Goal: among 8 crystals that contain nitrogen, find one with a product of resistivity and mean free path of 44.94 ×10⁻¹⁶ Ω m² (tolerance 0.20 ×10⁻¹⁶ Ω m²). Each candidate is calculated separately in VASP 6.6.1 at the PBE level. Known volume per atom values for the candidates, from earlier calculations:

```
candidate,structure,volume per atom (Å³)
Ga3AsN2,P3m1,15.3
Hf2NbC2N,P3m1,11.9
Zr2VN3,I4/mmm,11.3
Zr2HfCN2,I4mm,12.3
TiNbCN,P4/mmm,10.5
Fe3NiN,Pm-3m,10.8
CrW2N3,P-6m2,9.9
Hf2TiC2N,P3m1,11.6
```

Choice of candidate uses a trend from earlier results: among crystals that contain nitrogen, those with a larger volume per atom mostly have a larger product of resistivity and mean free path.

1. Starting with Zr2HfCN2, the product of resistivity and mean free path comes out at 10.72 ×10⁻¹⁶ Ω m².
2. To bring the value up, Ga3AsN2 is chosen (volume per atom 15.3 Å³, larger). Result: 44.87 ×10⁻¹⁶ Ω m².

This crystal fits the target, and the search ends after two runs.